# Searching crystals that contain aluminium for a chosen effective hole mass

The search ran over 13 crystals that contain aluminium, looking for an effective hole mass of 0.51 mₑ within 0.05 mₑ. Candidates were calculated one after another with LDA in FLEUR. The geometries came from an earlier relaxation with r2SCAN.

The table below gave the band gap for every candidate, taken from earlier calculations.

| candidate | band gap (eV) |
|---|---|
| SrHfAl2O6 (P4/mmm) | 2.09 |
| AlP (wurtzite) | 1.80 |
| AlAgSiS4 (I-4) | 2.58 |
| AlSb (wurtzite) | 0.91 |
| Sc3Al2InN6 (P-1) | 1.33 |
| LaSc2AlO6 (P-3m1) | 2.97 |
| ScAlO3 (cubic perovskite) | 1.42 |
| SrTiAl2O6 (P4/mmm) | 0.36 |
| ZnAlAsSe (R3m) | 1.21 |
| AlGa5N6 (R3) | 2.28 |
| Al4As3P (P-43m) | 1.25 |
| La2YAl3O9 (P-3m1) | 3.17 |
| Sc2AlN3 (C2/m) | 0.36 |

The choice was guided by earlier results for crystals that contain aluminium, where those with a larger band gap mostly also had a larger effective hole mass.

First up was AlSb. Its effective hole mass was 0.19 mₑ. It was too low, so we went for a crystal with a larger band gap. That was ScAlO3, at 1.42 eV, and it came out at 0.63 mₑ. We drew a straight line through the last two points, which hit the target at a band gap of about 1.28 eV. The closest remaining candidate was Al4As3P (1.25 eV), and it came out at 0.25 mₑ. A straight line through the last two results put the target at a band gap of about 1.37 eV. Of the crystals left, Sc3Al2InN6 came nearest, with 1.33 eV, and it gave 0.49 mₑ. That result met the target, and we were done after four runs.